The share of Te replaced by Se at which CdTe (zinc blende) reaches a given mean nearest-neighbour distance

The runs below search for the share of Te replaced by Se that gives CdTe (zinc blende) a mean nearest-neighbour distance of 2.690 Å, allowing 0.009 Å either way. They were done with OFR2 in VASP. The data set contains runs for 0, 25, 50, 75 and 100 %, and for no other settings.

The first setting tried is 75 %, and the result is 2.666 Å. This is too low. With one run it is not yet clear which way to go, so a second run is made at 25 %. It gives 2.719 Å.

From a straight line through the last two points, the target lies at about 52 %. The run at 50 %, which is closest to that, gives 2.694 Å. The result is within the tolerance, so the search stops here.

The runs described above are summarised in the table below, in the order in which they were performed.

| share replaced (%) | mean nearest-neighbour distance (Å) |
|---|---|
| 75 | 2.666 |
| 25 | 2.719 |
| 50 | 2.694 |